I am looking for a crystal among 10 crystals that contain sodium whose band gap is 0.9 eV, give or take 0.2 eV. Each candidate is calculated separately with PBEsol in Elk 10.4.9. Structural relaxation was done separately, with PBE, before the calculations reported here. For each candidate I already have the mean atomic mass:

```
candidate                  mean atomic mass (u)
NaF (rock salt)                           20.99
NaIn (CsCl type)                          68.91
Na2Sn2O3 (R-3m)                           47.34
Na3BrCl2 (P-6m2)                          36.63
Na3SI (Pm-3m)                             45.59
NaMgSb (P4/nmm)                           56.35
NaYF4 (R-3m)                              31.31
Na2CaIN (P4/mmm)                          45.39
NaTaO3 (cubic perovskite)                 50.39
NaBiO2 (R-3m)                             65.99
```

Earlier results for crystals that contain sodium show that those with a higher mean atomic mass mostly have a smaller band gap. This relation guides the choice among the candidates. First run: NaTaO3, giving 2.2 eV. That is too high, so the next candidate should have a higher mean atomic mass. I chose NaMgSb, whose mean atomic mass is 56.35 u. It gives 1.0 eV. That matches the target of 0.9 eV, and the search ends after two runs.